Calculations with PBEsol in VASP 6.6.1 are used, one candidate at a time, to find which of 11 crystals that contain zirconium reaches a formation energy of -2.939 eV/atom, allowing 0.100 eV/atom.

Earlier calculations have already provided the mean nearest-neighbour distance of every candidate, summarised in the table that follows.

```json
[
  {"candidate": "ZrHfTi3N5 (Imm2)", "mean nearest-neighbour distance (Å)": 2.150},
  {"candidate": "ZrGe5Sn4 (R3m)", "mean nearest-neighbour distance (Å)": 2.593},
  {"candidate": "Ba2ZrPbO6 (Fm-3m)", "mean nearest-neighbour distance (Å)": 2.267},
  {"candidate": "ZrCo6PtGe5 (P-6m2)", "mean nearest-neighbour distance (Å)": 2.438},
  {"candidate": "ScZr2N3 (Immm)", "mean nearest-neighbour distance (Å)": 2.252},
  {"candidate": "BaSr2CaZr4O12 (Imm2)", "mean nearest-neighbour distance (Å)": 2.144},
  {"candidate": "ZrCdO3 (R32)", "mean nearest-neighbour distance (Å)": 2.121},
  {"candidate": "Zr3SnO8 (Immm)", "mean nearest-neighbour distance (Å)": 2.083},
  {"candidate": "ErZrC2 (R-3m)", "mean nearest-neighbour distance (Å)": 2.367},
  {"candidate": "ZrHf2V2O10 (R3m)", "mean nearest-neighbour distance (Å)": 2.066},
  {"candidate": "SrZrHfPbO6 (I-4)", "mean nearest-neighbour distance (Å)": 2.179}
]
```

Earlier results for crystals that contain zirconium point to a tendency for the formation energy to be higher when the mean nearest-neighbour distance is larger, and the search makes use of this.

First to be calculated is ZrCdO3, which comes out at -2.492 eV/atom. To bring the result down, a crystal with a smaller mean nearest-neighbour distance is needed, and ZrHf2V2O10, with a mean nearest-neighbour distance of 2.066 Å, gives -2.989 eV/atom. With this the result falls inside the tolerance, which identifies the crystal that was looked for.